We require a crystal, from 13 crystals of two elements, whose minimum direct gap is 6.07 eV (tolerance 0.20 eV). Each candidate is calculated in turn with the unnamed plane-wave code at the DD-r2SCANH level. Structural relaxation was carried out separately, with r2SCAN, prior to these calculations. The following table gives the known mean atomic mass for every candidate.

| candidate | structure | mean atomic mass (u) |
|---|---|---|
| ZrO2 | P2_1/c | 41.07 |
| ZrO2 | I4_1/amd | 41.07 |
| MgO | rock salt | 20.15 |
| HfSe2 | I-42d | 112.14 |
| ZnO2 | Pa-3 | 32.46 |
| ZrO2 | Pca2_1 | 41.07 |
| Sc2S3 | C2/m | 37.22 |
| GeSe2 | I-42d | 76.86 |
| MgO | zinc blende | 20.15 |
| ZrSe2 | I-42d | 83.06 |
| MgO | R-3m | 20.15 |
| GaN | zinc blende | 41.87 |
| GaN | P4_2/mnm | 41.87 |

The selection draws on earlier results for crystals of two elements, in which a higher mean atomic mass has mostly been accompanied by a smaller minimum direct gap.

The first calculation, for Sc2S3, yields 2.53 eV. Next comes MgO (rock salt), chosen for its lower mean atomic mass of 20.15 u because the last result was too low, and it yields 8.62 eV. The last two results, joined by a straight line, point to a mean atomic mass of about 27.30 u. ZnO2, with 32.46 u, is the closest remaining candidate and gives 5.93 eV. That identifies the crystal sought. The search is complete after three runs.